The strain along [11-20] under uniaxial stress required for a prescribed volume per atom in Al2Ga3Sb5 (R3m)

At which strain along [11-20] under uniaxial stress does Al2Ga3Sb5 (R3m) attain a volume per atom of 30.06 Å³ within 0.03 Å³? I address this question with MACE-MPA-0 in MACE 0.3.16. Calculations were feasible at -1.5, 0, +1.5 and +3 % and at no other setting.

The initial run at +3 % gives a value of 30.24 Å³. At this point my result was too high. It is known that stretching a crystal usually gives it more volume, so the next setting I chose was +1.5 %, and it yielded 30.05 Å³. The result agrees with 30.06 Å³ within the tolerance, which concluded the search. In total I made two runs. By interpolation between the runs, a value of exactly 30.06 Å³ corresponds to roughly +1.58 %.